Finding the thickness of a film with (10-10) faces that gives AlAg (R-3m) a chosen work function

Calculations with PBEsol in GPAW 26.7.0 are used to find out at which thickness of a film with (10-10) faces the work function of AlAg (R-3m) equals 4.48 eV, within 0.01 eV. Only the following settings are available for runs: 4.2, 5.1, 5.9 and 6.7 Å.

The first run, at 5.1 Å, gives 4.40 eV.

Too low, but a single point says nothing about the slope. We therefore run at 4.2 Å, which gives 4.48 eV. This result is close enough to the target of 4.48 eV, and we stop here after two runs.